Which of the crystals that contain carbon has the wanted maximum lasting d-shell moment

Here is a search problem. Which of these 10 crystals that contain carbon has a maximum lasting d-shell moment of 0.12 μB to within 0.01 μB? We answer it with w2dynamics 1.1.5 on the bands of Quantum ESPRESSO 7.5 at the PBEsol+DMFT level, one candidate after another. The atomic positions and cell shapes were taken from a relaxation with r2SCAN. DMFT describes the paramagnet at 600 K. The table below lists the maximum instantaneous d-shell moment of each candidate, known from earlier calculations.

| candidate | max. instantaneous moment of a d shell (μB) |
|---|---|
| TaNb2WC2 (P3m1) | 1.69 |
| TiTaSi2C4 (P3m1) | 1.46 |
| Ta3MoC4 (Pmmm) | 1.74 |
| V2SnC (P6_3/mmc) | 1.82 |
| Mo3PC2 (R32) | 1.72 |
| Ti2VSiC4 (P3m1) | 1.69 |
| TiNbC2 (R-3m) | 1.65 |
| TaNb2CN2 (Amm2) | 1.61 |
| HfNb2MoC4 (C2/m) | 1.74 |
| TiTaNb2C2 (P3m1) | 1.68 |

Among crystals that contain carbon, a larger maximum instantaneous d-shell moment has mostly gone with a larger maximum lasting d-shell moment in earlier results, which tells us where to look.

The first candidate is TaNb2CN2. Its maximum lasting d-shell moment comes out as 0.09 μB. This is too low, so a crystal with a larger maximum instantaneous d-shell moment is chosen next: TiNbC2, with a maximum instantaneous d-shell moment of 1.65 μB. It gives 0.06 μB. So TiNbC2 did not behave as the rule of thumb predicts. The maximum instantaneous d-shell moment does not tell the whole story, but we continue the search. Being below the target, the result points to a larger maximum instantaneous d-shell moment. For Ta3MoC4 (maximum instantaneous d-shell moment 1.74 μB), the calculation gave 0.13 μB. This crystal fits the target, and the search is done.